I sought the shear strain between [1-100] and [11-20] at which the mean nearest-neighbour distance of InSe (R3m) comes to 2.6925 Å with a tolerance of 0.0004 Å, running rVV10 calculations in the unnamed plane-wave code at several settings. Calculations are available only at the following settings: 0, +1.12, +2.25 and +3.38 %.

At 0 %, the starting point, the result is 2.7009 Å.

I began at one end of the range of settings, and the result there was too high. All remaining candidates lie on the opposite side, so the second run uses +1.12 %. It gives 2.6982 Å.

A linear estimate from the last two results places the target near +3.5 %. I therefore ran at +3.38 %, the closest setting available, which gives 2.6926 Å.

That is close enough to 2.6925 Å, and the search is complete.